Here is the search for a volume per atom of 17.11 Å³, within 0.30 Å³, among 15 crystals that contain nickel. Each candidate was calculated in turn with MACE-MPA-0 in MACE 0.3.16.

For guidance I had the mean atomic mass of all candidates already, as in this table.

<table>
<tr><th>candidate</th><th>structure</th><th>mean atomic mass (u)</th></tr>
<tr><td>Zn5Cd2Ni5</td><td>P-3m1</td><td>70</td></tr>
<tr><td>MgNi2O4</td><td>spinel</td><td>29</td></tr>
<tr><td>CaNi2As2</td><td>I4/mmm</td><td>61</td></tr>
<tr><td>NbAlNiRu</td><td>P4mm</td><td>70</td></tr>
<tr><td>NiCuSe2S2</td><td>P2/m</td><td>57</td></tr>
<tr><td>BaCoNiAs2</td><td>I-4m2</td><td>81</td></tr>
<tr><td>TiNiSb</td><td>half-Heusler</td><td>76</td></tr>
<tr><td>Ni2AsP</td><td>C2/m</td><td>56</td></tr>
<tr><td>Fe2Ni5</td><td>Immm</td><td>58</td></tr>
<tr><td>CeAlNi4</td><td>Cmmm</td><td>67</td></tr>
<tr><td>Al4Ni3</td><td>Cm</td><td>41</td></tr>
<tr><td>ZnInCdNi</td><td>P4mm</td><td>88</td></tr>
<tr><td>MnFe2Ni3</td><td>P2/m</td><td>57</td></tr>
<tr><td>Al6Ni</td><td>Cmcm</td><td>32</td></tr>
<tr><td>Ni8Si7Ge</td><td>Pm</td><td>46</td></tr>
</table>

Earlier results for crystals that contain nickel show that those with a higher mean atomic mass mostly have a larger volume per atom as well, so I used that to guide the choice.

Ni8Si7Ge came first and gave 12.27 Å³.

The value was below the target. Going to a higher mean atomic mass meant TiNiSb, at 76 u, which gave 17.25 Å³.

That matches the target of 17.11 Å³, so the search among the crystals ended here after two runs.